Which of 10 crystals that contain phosphorus has a band gap of 1.23 eV, to within 0.05 eV? The band gap is calculated with PBEsol in GPAW 26.7.0, one candidate at a time. It should be borne in mind that the atomic positions and cell shapes come from a prior relaxation with r2SCAN. The table lists the candidates together with their mean atomic masses, which are already known.

```
candidate          mean atomic mass (u)
Ca2Mg4Bi3P (P3m1)                  83.5
Ga4Sb2AsP (Pm)                     78.5
In8P7N (P3m1)                      71.8
Al6Sb3AsP2 (Cm)                    55.3
WMoSbAsP2 (Cm)                     89.7
Si3P4 (P-43m)                      29.7
AlGaIn2P4 (Cm)                     56.3
In8SbAs6P (Cm)                     95.1
CaSiP2 (I-42d)                     32.5
MgSiP2 (I-42d)                     28.6
```

Among crystals that contain phosphorus, a higher mean atomic mass has mostly gone with a smaller band gap in earlier results, and this guides which candidate to try.

For the first candidate, AlGaIn2P4, we obtain a band gap of 1.16 eV. Since the value is too low, we choose Al6Sb3AsP2, with a lower mean atomic mass of 55.3 u, and obtain 0.56 eV. Contrary to the rule of thumb, Al6Sb3AsP2 takes us further from the target. Clearly the mean atomic mass does not settle the matter alone, and we continue. To bring the value up, we move to MgSiP2, whose mean atomic mass of 28.6 u is lower. Its result is 1.26 eV. That matches the target of 1.23 eV, so this crystal is the one sought.